Which of 11 crystals that contain oxygen has an electronic permittivity of 2.5, within 0.1? This was determined by calculating the electronic permittivity of one candidate at a time in VASP with PBEsol. For each candidate, band gap is already known from earlier calculations and is listed here:

\begin{tabular}{lrr}
\hline
candidate & structure & band gap (eV) \\
\hline
TiO2 & P3\_121 & 3.391 \\
NaLi3C2O6 & C2/m & 4.266 \\
KLiTaNbO6 & C2 & 3.802 \\
K3SbO4 & I-43m & 2.677 \\
AlInO3 & R3c & 2.404 \\
Ba2SO & P4/mmm & 1.528 \\
Ba2CuO2F & R-3m & 2.274 \\
KLaTiO4 & P4/nmm & 2.416 \\
NaNbO3 & Pnma & 2.023 \\
LiClO4 & P4\_2/nmc & 5.510 \\
YPO4 & I4\_1/amd & 5.958 \\
\hline
\end{tabular}

For crystals that contain oxygen, earlier results show that a larger band gap mostly goes with a lower electronic permittivity. This was used to guide the choice.

The search begins with LiClO4. Its electronic permittivity comes out as 2.1.

This is too low, so a crystal with a smaller band gap is taken next: NaLi3C2O6, with a band gap of 4.266 eV. It gives 2.5.

This is therefore the crystal that was being looked for, with the target of 2.5 met within tolerance.